The biaxial strain in the (0001) plane at which Ti2Nb2VN5 (R3m) reaches the wanted mean nearest-neighbour distance

For Ti2Nb2VN5 (R3m), we want a mean nearest-neighbour distance of 2.1011 Å (within 0.0007 Å) and ask which biaxial strain in the (0001) plane gives it. Calculations with LDA in VASP were used to find out. The runs were limited to 0, +0.5, +1 and +1.5 %, so no other settings were available to us.

The run at 0 % comes out at 2.0911 Å. Since stretching a crystal usually moves its atoms apart and our value was too low, it made sense to try +0.5 % next. That run gave 2.0958 Å. A linear estimate based on the last two runs gives about +1.06 %. We ran +1 %, as close to that as possible, and obtained 2.1007 Å. This is close enough to 2.1011 Å, and we are done after three runs.